For NaS (P-62m), the pressure that brings the lattice parameter a to 7.578 Å within 0.008 Å was sought through calculations with PBE in VASP 6.6.1. The settings available for the runs are limited to 0, 0.5, 1 and 2 GPa.

The search was begun at 0 GPa, where 7.671 Å was obtained. Because pressure usually shortens the lattice parameters, a value that is too high indicates on which side the next setting should lie. Accordingly, 0.5 GPa was tried, with a result of 7.625 Å. A straight line through the last two runs reaches the target at about 1.01 GPa. The nearest available setting, 1 GPa, gave 7.583 Å. The target is thus reached at 1 GPa, with 7.583 Å.